The question is which of 13 crystals that contain oxygen reaches a band gap of 8.64 eV, give or take 0.30 eV. Each candidate gets its own G0W0@PBEsol calculation in VASP 6.6.1. For the structures, we started from ones relaxed with PBEsol. We already have the mean atomic mass for every candidate, listed below.

| candidate | structure | mean atomic mass (u) |
|---|---|---|
| SiO2 | P6_422 | 20.03 |
| V2CdO6 | C2/m | 34.48 |
| BaSnO3 | cubic perovskite | 60.81 |
| TiPb2O4 | I4/mmm | 75.18 |
| HfTiSi2O8 | Imm2 | 34.21 |
| Hf2GeSnO8 | P2/m | 56.36 |
| ZnCO3 | R-3c | 25.08 |
| Si2CO6 | C2 | 18.24 |
| MgO | P4_2/mnm | 20.15 |
| TaAlO4 | I-4m2 | 45.32 |
| Sr2ZrTiO6 | P4mm | 41.03 |
| Ba2NiPtO6 | P3m1 | 62.44 |
| SrZrTeO2 | P4/mmm | 67.69 |

Here's a helpful pattern: among crystals that contain oxygen, the mean atomic mass and the band gap tend to move in opposite directions. A higher mean atomic mass mostly means a smaller band gap.

Starting with MgO, the result is 5.66 eV. This is too low. A crystal with a lower mean atomic mass is next. This is Si2CO6, with a mean atomic mass of 18.24 u. It gives 9.17 eV. Too high. Next is SiO2, whose mean atomic mass is higher at 20.03 u, and it gives 8.67 eV. That matches the target of 8.64 eV within the tolerance, so this crystal is the one we wanted.